Among 10 crystals of space group Pm that contain arsenic, a crystal is sought whose shear modulus lies within 1 GPa of 33 GPa. The shear modulus is obtained candidate by candidate from PET-OMat-S calculations in UPET 0.3.1. For each candidate, the volume per atom has been determined in earlier calculations. These values are as follows.

```
candidate      volume per atom (Å³)
Ga3SbAsP                      24.68
AlIn3As2P2                    26.29
Ga4SbAs2N                     21.57
AlGa5SbAs5                    24.84
Al4AsP3                       21.50
Al2Ga3In3As8                  25.81
Al2GaIn5As8                   27.24
Ga4SbAs2P                     24.57
Ga5As2P2N                     19.92
Al2Ga5In3As10                 25.43
```

Within crystals of space group Pm that contain arsenic, earlier results suggest that the shear modulus is mostly lower where the volume per atom is larger. The candidates are chosen with this in mind.

1. The first candidate is AlGa5SbAs5, whose shear modulus comes out as 36 GPa.
2. The result lies above the target. Accordingly, AlIn3As2P2 was selected, whose volume per atom of 26.29 Å³ is larger. Its calculation yielded 31 GPa.
3. A straight line through the last two results places the target at a volume per atom of about 25.71 Å³. Of the remaining candidates, Al2Ga3In3As8 comes nearest, at 25.81 Å³, and it gave 32 GPa.

As this agrees with the target of 33 GPa, the crystal in question is the one sought, found after three runs.